Goal: find, among 11 crystals of three elements, a crystal whose minimum direct gap is 4.38 eV within 0.10 eV. Calculations use LAK in VASP 6.6.1, one candidate at a time. Relaxation of the structures was done separately, with r2SCAN+rVV10, ahead of these runs. Candidates and their known mean atomic mass:

| candidate | mean atomic mass (u) |
|---|---|
| InB2N3 (Fmm2) | 30 |
| CdSnO2 (P4mm) | 66 |
| W3MoTe8 (Imm2) | 139 |
| CoBiS3 (C2/m) | 73 |
| HfSnO3 (R-3) | 69 |
| AlB2N3 (Fmm2) | 15 |
| GaB2N3 (Fmm2) | 22 |
| GeSb2S4 (R3m) | 63 |
| SiPb5O8 (P-1) | 85 |
| PbSb2Te4 (R-3m) | 137 |
| WMoTe4 (P-6m2) | 132 |

Guiding the choice: in earlier results for crystals of three elements, those with a higher mean atomic mass mostly had a smaller minimum direct gap.

The search starts with WMoTe4, whose minimum direct gap comes out at 1.02 eV.

Since this falls short, a candidate with a lower mean atomic mass is chosen: InB2N3 (30 u), which returns 3.65 eV.

Too low. Next is AlB2N3, which has a lower mean atomic mass (15 u), giving 4.39 eV.

Found it. This crystal meets the tolerance after three runs.